The question is which of 8 crystals of three elements has an electronic permittivity of 5.453, within 0.100. We calculate the electronic permittivity for one candidate at a time, with PBEsol in VASP 6.6.1. Earlier calculations already give the band gap for every candidate. These values are collected in the following table.

```
candidate          band gap (eV)
YTaO4 (P-4m2)                2.3
Al2InF9 (P-3m1)              5.4
BiVO4 (I4_1/amd)             2.5
Zr3HfO8 (I-42m)              4.1
Li2AgCl3 (Immm)              2.5
Mg2SiO4 (I-42d)              4.6
InAlN2 (Cmmm)                1.6
ScAsO4 (I4_1/amd)            3.6
```

The choice is guided by earlier results for crystals of three elements. In those, crystals with a larger band gap mostly show a lower electronic permittivity. For Al2InF9, the first candidate, the electronic permittivity is 1.984. We are below the target and go to a smaller band gap: the calculation for BiVO4, with a band gap of 2.5 eV, yields 5.821. That is too high, so a crystal with a larger band gap is next: Zr3HfO8, with a band gap of 4.1 eV. It gives 5.481. That meets the target of 5.453, so the search stops with this crystal.